**Hunting for a particular surface energy among films that contain tin**

Among 12 films that contain tin, is there one whose surface energy comes to 0.97 J/m², within 0.03 J/m²? The surface energy of each candidate is worked out in turn, using PBEsol in VASP.

Earlier calculations already give the mean nearest-neighbour distance of each candidate, as the table below shows.

\begin{tabular}{lrrr}
\hline
candidate & crystal structure & film & mean nearest-neighbour distance (Å) \\
\hline
SnSiO4(010) & P2\_12\_12 & 7.4 Å & 1.752 \\
InAgSn(11-20) & P3m1 & 3.5 Å & 2.724 \\
CoAg2Sn(110) & F-43m & 9.0 Å & 2.667 \\
NaSnSb(10-10) & P6\_3mc & 14.9 Å & 2.973 \\
AuSn(110) & CsCl type & 9.9 Å & 2.938 \\
LiAg2Sn(110) & Heusler & 6.9 Å & 2.744 \\
AuSn4(001) & Ccce & 13.1 Å & 2.775 \\
SnBi(100) & I-4m2 & 12.4 Å & 3.104 \\
HgPtSn(110) & half-Heusler & 9.1 Å & 2.726 \\
SnS(010) & Pnma & 8.0 Å & 2.557 \\
Mg2AgSn2(001) & I4\_1/amd & 10.5 Å & 2.798 \\
VCo2Sn(110) & Heusler & 8.4 Å & 2.386 \\
\hline
\end{tabular}

Previous results for films that contain tin suggest a useful rule: where the mean nearest-neighbour distance is larger, the surface energy is mostly lower. The search makes use of this.

1. For SnBi(100), the first crystal calculated, the surface energy is 0.32 J/m².
2. Since the value is below the target, a crystal with a smaller mean nearest-neighbour distance comes next. VCo2Sn(110), whose mean nearest-neighbour distance is 2.386 Å, yields 1.61 J/m².
3. Joining the last two results with a straight line gives a mean nearest-neighbour distance of about 2.742 Å for the target, and among the remaining crystals LiAg2Sn(110) (2.744 Å) lies nearest. Its result is 0.82 J/m².
4. A straight line through the last two results puts the target at a mean nearest-neighbour distance of about 2.676 Å. The nearest of the remaining candidates is CoAg2Sn(110), at 2.667 Å, and it gives 0.99 J/m².

This crystal is the one the search set out to find.